A numerical search through crystals that contain lithium for a wanted Debye temperature

Aim: a crystal among 15 crystals that contain lithium with a Debye temperature of 517 K, within 10 K. Method: MACE-MPA-0+D3(BJ) in MACE, one candidate at a time. For every candidate I already have the mean atomic mass:

```
candidate    structure  mean atomic mass (u)
Li2TaAsO6           R3                 36.57
NaLiTaNbO6          R3                 39.98
LiInO2            R-3m                 38.44
Li2TaPO6            R3                 32.18
LiHf2BiO6         C2/m                 66.89
LiInSe2          P-4m2                 69.93
LiCuAg6O4           C2                 65.14
NaLiS2           P-3m1                 23.51
LiNbSO            C2/m                 36.98
LiAlCd2Te4       I-42m                 96.14
NaLiY2S4            P1                 42.00
Li4Ta3NbO12         R3                 42.78
NaLi2Sb         P6_3mc                 39.66
LiTaO3             R3c                 47.18
CaLiSiHO4         P2_1                 17.51
```

Earlier results for crystals that contain lithium show that those with a higher mean atomic mass mostly have a lower Debye temperature. I use this to guide the choice of the next candidate. Run 1: LiAlCd2Te4, with a Debye temperature of 161 K. The value is below the target. I move to LiTaO3, whose mean atomic mass is lower (47.18 u), and obtain 522 K. The result is close enough to 517 K, so this crystal is my answer.